This search asks which biaxial strain in the (001) plane gives Ta3VW2N6 (Pmm2) a mean nearest-neighbour distance of 2.186 Å, within 0.001 Å. The calculations are done with r2SCAN in VASP. Runs can be done at -1.5, 0, +1.5 and +3 %, but not at any setting in between or beyond.

A first calculation at 0 % yields 2.178 Å. So far the value is too low. Since stretching a crystal usually moves its atoms apart, the next setting to try is +1.5 %, which gives 2.186 Å. This result is close enough, so no further runs are needed.